The aim here is to find the biaxial strain in the (001) plane at which the mean nearest-neighbour distance of MgZnF4 (Cmmm) comes to 1.998 Å, within 0.002 Å. Each step is a PBE calculation run in VASP 6.6.1. Since calculations could be done at -2, -1, 0, +1 and +2 % only, the question must be answered among these values.

The search opens with a run at 0 %, which gives 2.025 Å. With the value too high, the relevant fact is that stretching a crystal usually moves its atoms apart. Accordingly the next run uses -2 %, giving 1.999 Å. This lies within the tolerance, so 1.998 Å counts as reached after two runs in total.